Searching among crystals of three elements for a crystal with a target band gap

Which of 9 crystals of three elements has a band gap of 2.81 eV, within 0.10 eV? The band gap is calculated for one candidate at a time with LDA in VASP. The geometries come from a prior relaxation with r2SCAN, a method other than the one used for the properties. The following table lists the candidates with their mean atomic mass, which is known beforehand.

| candidate | structure | mean atomic mass (u) |
|---|---|---|
| Li2GaAu | F-43m | 70.14 |
| LiYS2 | I-42d | 39.99 |
| BiVO4 | I4_1/a | 53.99 |
| MgV2O6 | C2/m | 24.69 |
| Ge2PbC3 | P3m1 | 64.75 |
| TiTa2Ru3 | P4/mmm | 118.83 |
| Na2TaBr6 | Fm-3m | 78.48 |
| ZnCN2 | R-3m | 26.35 |
| NaScF4 | P-6 | 23.99 |

Earlier results for crystals of three elements show that those with a higher mean atomic mass mostly have a smaller band gap. This guides the choice of the next candidate.

Candidate 1 is NaScF4, giving 5.91 eV. Since the value is too high, the next crystal should have a higher mean atomic mass. The choice is Li2GaAu, at 70.14 u, and it yields 0.00 eV. From the last two points, a straight line suggests a mean atomic mass of about 48.20 u. Among those left, BiVO4 is closest at 53.99 u. Its result is 2.07 eV. Joining the last two results by a straight line gives a mean atomic mass of roughly 48.22 u for the target. The nearest candidate left is LiYS2 (39.99 u), and it gives 2.78 eV. With this the search is complete. This crystal meets the target of 2.81 eV within the tolerance.